Using CHGNet 0.3.0 in the chgnet package, we look for the biaxial strain in the (001) plane at which HfO2 (Pca2_1) reaches an in-plane stress of −2.48 GPa, allowing 0.50 GPa either way. Runs can only be done at the following settings: -1.5, -0.75, +0.75 and +1.5 %.

Our first run is at +0.75 %, with a result of 2.21 GPa. The value so far is too high. Since more stretching needs more tensile stress, the next setting to try is −1.5 %, and it gives −5.62 GPa. Drawing a straight line through the last two results puts the target near −0.60 %. We run the closest setting, −0.75 %, and get −2.58 GPa. The target of −2.48 GPa is met within the tolerance, and the search ends here.